Calculations with HSE06@PBE in GPAW, one candidate at a time, are to find which of 12 films with (110) faces has an ionisation energy of 5.907 eV within 0.100 eV. The geometries come from an earlier relaxation with PBE. Earlier calculations give the band gap of each candidate, as listed in the table below.

```json
[
  {"candidate": "GaSb(110)", "crystal structure": "–", "film": "11 Å, Sb at the surface", "band gap (eV)": 0.9},
  {"candidate": "Na2Te(110)", "crystal structure": "antifluorite", "film": "10.4 Å", "band gap (eV)": 2.8},
  {"candidate": "MgCdO2(110)", "crystal structure": "P4/mmm", "film": "11.5 Å", "band gap (eV)": 1.7},
  {"candidate": "Pb2SeS(110)", "crystal structure": "P4/mmm", "film": "6.1 Å", "band gap (eV)": 2.0},
  {"candidate": "Lu2Si2O7(110)", "crystal structure": "C2/m", "film": "15.9 Å", "band gap (eV)": 5.9},
  {"candidate": "AlN(110)", "crystal structure": "zinc blende", "film": "9.3 Å", "band gap (eV)": 3.8},
  {"candidate": "Li5I3Cl2(110)", "crystal structure": "–", "film": "11 Å, Cl at the surface", "band gap (eV)": 3.8},
  {"candidate": "AlSb(110)", "crystal structure": "zinc blende", "film": "19.8 Å", "band gap (eV)": 1.3},
  {"candidate": "LiSi2N3(110)", "crystal structure": "Cmc2_1", "film": "13.8 Å", "band gap (eV)": 5.0},
  {"candidate": "SiC(110)", "crystal structure": "zinc blende", "film": "4.6 Å, H-capped", "band gap (eV)": 3.7},
  {"candidate": "LiCl(110)", "crystal structure": "rock salt", "film": "20.0 Å", "band gap (eV)": 6.4},
  {"candidate": "Li2Zn3InN3(110)", "crystal structure": "–", "film": "10 Å, In at the surface", "band gap (eV)": 1.7}
]
```

In films with (110) faces, as earlier results show, the ionisation energy mostly rises with the band gap, being higher where the band gap is larger, and the choice follows this.

1. The first candidate is AlN(110), with an ionisation energy of 6.616 eV.
2. Too high. Moving to a smaller band gap, the next candidate is Na2Te(110) (2.8 eV), which gives 5.191 eV.
3. Drawn through the last two results, a straight line meets the target at a band gap of about 3.3 eV. Nearest among those left is SiC(110), at 3.7 eV. It yields 5.876 eV.

This crystal matches the target, and the search ends here.